Among 11 crystals of space group P-6m2, we search for one with an elastic constant C12 of 35.0 GPa within 7.0 GPa, calculating each candidate separately with PET-OMat-S in UPET.

From earlier calculations we already have the volume per atom for every candidate:

```
candidate   volume per atom (Å³)
Co2CuAg                    13.00
LiCe2ZnIn2                 23.66
AlInCo2Cu2                 13.47
NbRu4MoC6                  10.16
Ni2HgSn                    17.60
Pd4SiGe                    14.88
VW2N3                       9.84
CoNi2Cu                    11.03
MgZrCu2O4                  12.48
Y2MgTiS6                   23.56
Cs2HfPCl                   39.93
```

Among crystals of space group P-6m2, earlier results show that the elastic constant C12 is mostly lower where the volume per atom is larger. This rule guides the search.

A first calculation on VW2N3 returns 186.2 GPa.

To bring the value down, Y2MgTiS6 is calculated (volume per atom 23.56 Å³, larger): 63.5 GPa.

Drawing a straight line through the last two points suggests a volume per atom of roughly 26.75 Å³. We take LiCe2ZnIn2, with 23.66 Å³, and obtain 37.3 GPa.

Here we have found the crystal in question, and no further run is needed.